Tuning the phonon-limited electron mobility at 300 K normal to the strained plane of SiC (P-6m2) by varying the biaxial strain in the (0001) plane

The task is to find the biaxial strain in the (0001) plane at which SiC (P-6m2) has a phonon-limited electron mobility at 300 K normal to the strained plane of 75.48 cm²/(V s), within 0.50 cm²/(V s). The calculations are carried out with rev-vdW-DF2 in Quantum ESPRESSO. The mobility also draws on other calculations: HSE06 bands from VASP, and GGA electron–phonon couplings from Quantum ESPRESSO. The runs are restricted to -1.5, -1, -0.5 and 0 %, and no other settings can be used.

A first run at 0 % yields 78.43 cm²/(V s). At the extreme setting the value is too high. With no setting further out to try, the search has to continue on the opposite side, and −1 % is the next candidate. Its result is 72.56 cm²/(V s). A linear estimate from the last two runs puts the target at about −0.50 %. The nearest setting we can use is −0.5 %, giving 75.82 cm²/(V s). As this falls within the tolerance, we stop the search, having made three runs in total.